### Locating a target longitudinal speed of sound within crystals of space group Pm that contain germanium

Among 13 crystals of space group Pm that contain germanium, one with a longitudinal speed of sound of 3.355 km/s, within 0.100 km/s, is sought. The longitudinal speed of sound is calculated for one candidate at a time at the PET-MAD-S 1.6 level with UPET 0.3.1.

For each candidate, the volume per atom obtained in earlier calculations is summarised in the table below.

\begin{tabular}{lr}
\hline
candidate & volume per atom (Å³) \\
\hline
TiW2MoGe8 & 15.82 \\
TiVSiGe & 14.39 \\
TiW3Ge8 & 15.83 \\
Zr3NbSi2Ge2 & 17.56 \\
Zr4GeAs7 & 19.26 \\
Si5GeSnC5 & 12.66 \\
TaNbW2Si6Ge2 & 14.29 \\
Ti2V2Si3Ge & 14.15 \\
Si8Ge6SnPb5 & 26.73 \\
K6Au2Si5Ge3 & 29.51 \\
Si8Ge6Sn3Pb3 & 26.11 \\
Si4GePb2C5 & 14.38 \\
Zr4GeBi7 & 25.81 \\
\hline
\end{tabular}

Earlier results for crystals of space group Pm that contain germanium show that a larger volume per atom mostly goes with a lower longitudinal speed of sound, and this trend is used to guide the choice of candidates. A value of 5.200 km/s is obtained for Zr4GeAs7, the first candidate. A larger volume per atom is sought next because the value is too high, and Si8Ge6SnPb5, with a volume per atom of 26.73 Å³, gives 4.129 km/s. The value exceeds the target, so a candidate with a larger volume per atom is chosen. For K6Au2Si5Ge3 (29.51 Å³), 3.298 km/s is obtained. With this value, the target of 3.355 km/s is reached, and this crystal was taken as the answer after three runs.